The aim was to find the strain along [110] under uniaxial stress at which the volume per atom of NaBr (rock salt) reached 26.34 Å³, within 0.03 Å³. This was determined by calculations with r2SCAN in VASP. Calculations could be carried out only at -2, -1, 0, +1 and +2 %.

At −2 %, the starting point, the result was 25.81 Å³.
The result up to this point was too low. Because stretching a crystal usually gives it more volume, the setting was changed to −1 %. This gave 25.94 Å³.
The straight line through the two most recent results crossed the target near +2.1 %. At +2 %, the nearest available setting, the result was 26.32 Å³.
This was within the tolerance, and the search ended.